### Search across crystals of space group P3m1 for a given transverse speed of sound

Which of the 11 crystals of space group P3m1 has a transverse speed of sound of 3.4 km/s, to within 0.1 km/s? The transverse speed of sound is calculated for one candidate at a time with SevenNet-0 in SevenNet.

The candidates, with their known values of mean atomic mass, are as follows.

\begin{tabular}{lr}
\hline
candidate & mean atomic mass (u) \\
\hline
ZnHgSe2 & 106.0 \\
Al2GaAs3 & 58.1 \\
Cd2TeSe & 107.8 \\
Al3InC2O2 & 31.5 \\
KTiTlF6 & 45.0 \\
TiNb2Co8Mo & 66.8 \\
AlInSbAs & 84.6 \\
In2BAs3 & 77.5 \\
ZrWC & 95.7 \\
AlCuPt & 95.2 \\
ScAlInN3 & 38.1 \\
\hline
\end{tabular}

Earlier results for crystals of space group P3m1 show that those with a higher mean atomic mass mostly have a lower transverse speed of sound, and this guides the choice of the next candidate.

For the first candidate, ZnHgSe2, the result is 1.5 km/s. Too low. The next choice is KTiTlF6, whose mean atomic mass of 45.0 u is lower, and it yields 1.3 km/s. The rule of thumb fails for KTiTlF6, whose result lies further from the target. The mean atomic mass alone does not decide the outcome, and the search carries on. Since the value is too low, Al3InC2O2 is tried next because of its lower mean atomic mass of 31.5 u. Its result is 3.5 km/s. As this falls within the tolerance, the search ends with this crystal after three runs.